We look among 10 films that contain lanthanum for one with a band gap of 2.7 eV, within 0.1 eV. The band gap is calculated for one candidate at a time, with PBEsol in Quantum ESPRESSO 7.5. Earlier calculations provide the following values of mean nearest-neighbour distance.

| candidate | crystal structure | film | mean nearest-neighbour distance (Å) |
|---|---|---|---|
| LaYV2O8(100) | I-4m2 | 7.3 Å | 1.8035 |
| LaSc3In2(10-10) | – | 9 Å, La at the surface | 2.9661 |
| NaLaTe2(10-10) | R-3m | 5.3 Å | 3.0295 |
| LaTaO4(001) | P2_1/c | 11.5 Å | 1.9889 |
| LaRu3SiSb(11-20) | P-6m2 | 5.7 Å | 2.5530 |
| LaO(110) | rock salt | 7.2 Å | 2.4354 |
| La2AlGaO6(100) | I4/m | 8.1 Å | 1.9735 |
| Ba2LaTaO6(010) | C2/m | 9.1 Å | 2.1414 |
| LaInO3(100) | Pnma | 8.9 Å | 2.1627 |
| LaGaO3(100) | Pnma | 11.0 Å | 2.0341 |

This trend holds for films that contain lanthanum in earlier results: a larger mean nearest-neighbour distance mostly means a smaller band gap. It guides the next choice.

For LaSc3In2(10-10), the first candidate, the band gap is 0.0 eV. Since this is too low, a crystal with a smaller mean nearest-neighbour distance is taken next: LaInO3(100), with a mean nearest-neighbour distance of 2.1627 Å, which gives 2.1 eV. A straight line gives about 1.9332 Å for the mean nearest-neighbour distance. Among the remaining crystals, La2AlGaO6(100) (1.9735 Å) is nearest. The result is 3.2 eV. A linear estimate from the last two results points to a mean nearest-neighbour distance near 2.0595 Å. The closest remaining candidate is LaGaO3(100) (2.0341 Å). Its result is 2.7 eV. It meets the target within the tolerance. The search ends after four runs.